For HfO2 (P2_1/c), the aim is a volume per atom of 11.947 Å³ within 0.030 Å³, reached by varying the biaxial strain in the (001) plane. The runs use PET-OMat-S in UPET 0.3.1. Calculations are available only at the settings -2, -1, 0, +1 and +2 %.

The opening run is made at -1 % and gives 11.544 Å³. The value obtained so far is too low. Since stretching a crystal usually gives it more volume, the next run uses +1 %, which gives 11.797 Å³. By a linear estimate through the last two points, the target lies at about +2.2 %. The next run therefore uses +2 % and gives 11.935 Å³. The result therefore matches the target of 11.947 Å³ within the tolerance, and no further runs are needed.